This search asks which of 9 crystals that contain chromium has a density of states near the Fermi level of 0.410 states/eV per atom, within 0.020 states/eV per atom. We calculate the density of states near the Fermi level with WC in Quantum ESPRESSO, one candidate at a time. We take the crystal structures from relaxations carried out with PBEsol.

Each candidate comes with a known mean atomic mass, listed below.

| candidate | mean atomic mass (u) |
|---|---|
| CrW3C2N2 (Fmm2) | 81.9 |
| CrAs (NiAs type) | 63.5 |
| CrB4 (Immm) | 19.0 |
| Li2CrSe2 (P-4m2) | 44.8 |
| KCrF3 (cubic perovskite) | 29.6 |
| Cr2AlB2 (Cmmm) | 30.5 |
| CrGe (P2_13) | 62.3 |
| CrSb (NiAs type) | 86.9 |
| CrW3CN3 (P3m1) | 82.2 |

Earlier results for crystals that contain chromium show that those with a higher mean atomic mass mostly have a higher density of states near the Fermi level. This guides the choice among the candidates.

We start with KCrF3, whose density of states near the Fermi level comes out as 0.183 states/eV per atom. Too low, so we choose Li2CrSe2, whose mean atomic mass is higher at 44.8 u. Its result is 0.411 states/eV per atom. That matches the target of 0.410 states/eV per atom within the tolerance, and the search ends after two runs.